# Matching a desired density across crystals that contain yttrium

To find which of 13 crystals that contain yttrium reaches a density of 2.8 g/cm³ within 0.3 g/cm³, the candidates are calculated one after another with the unnamed code at the PBEsol level. The mean atomic mass of every candidate is already known and is listed in the following table.

\begin{tabular}{lr}
\hline
candidate & mean atomic mass (u) \\
\hline
Y3Pt4 (R-3) & 149.58 \\
Lu3YNi4Sb4 (P-43m) & 111.30 \\
YRu2Si2 (I4/mmm) & 69.44 \\
TbYZr2Cu4Ru4 (P3m1) & 90.73 \\
YCuO2 (P6\_3/mmc) & 46.11 \\
YNbO4 (P4/nbm) & 40.97 \\
Y2Si2S7 (C2/m) & 41.67 \\
Y2AlGaCo8 (Cmmm) & 62.17 \\
YMnCo (Imma) & 67.59 \\
YPtBi (half-Heusler) & 164.32 \\
YAgSn (P6\_3mc) & 105.16 \\
LaYFe2O6 (P-3m1) & 43.55 \\
YMg3 (Fm-3m) & 40.46 \\
\hline
\end{tabular}

Among crystals that contain yttrium, earlier results indicate that a higher mean atomic mass mostly goes together with a higher density, which served as a guide in selecting the next candidate.

LaYFe2O6 is taken as the first candidate and yields 5.6 g/cm³. The value lies above the target, which points to a candidate whose mean atomic mass is lower. For YMg3, with 40.46 u, the result is 2.8 g/cm³. As this result meets the target within the tolerance, this crystal is the one being looked for, and the search was complete after two runs.